Finding a crystal of the required maximum zone-centre phonon frequency without LO shift among crystals that contain selenium

The question is which of 11 crystals that contain selenium has a maximum zone-centre phonon frequency without LO shift of 444.3 cm⁻¹, to within 7.0 cm⁻¹. The maximum zone-centre phonon frequency without LO shift is calculated for one candidate at a time with rVV10 in VASP.

For guidance, the known mean atomic mass of each candidate:

```
candidate,structure,mean atomic mass (u)
MoSe3,P2_1/m,83
Al4TeSeS2,P3m1,47
Al2Se5,C2/m,64
Zr3SeS5,R3,57
CdGeSe2,P4/mmm,86
Ca2Al2Se5,P-3m1,59
Ga4TeSe3,P3m1,80
MoSe2,R3m,85
Hf3SeS5,R3,86
HfSeS,P3m1,97
PdSeS,P2_1/c,72
```

Among crystals that contain selenium, a higher mean atomic mass has mostly gone with a lower maximum zone-centre phonon frequency without LO shift in earlier results. The search uses this as a guide.

A first run on Al2Se5 returns a maximum zone-centre phonon frequency without LO shift of 427.9 cm⁻¹. As the result is below the target, the next candidate should have a lower mean atomic mass. Ca2Al2Se5, at 59 u, comes out at 444.1 cm⁻¹. That matches the target of 444.3 cm⁻¹. Search closed after two runs.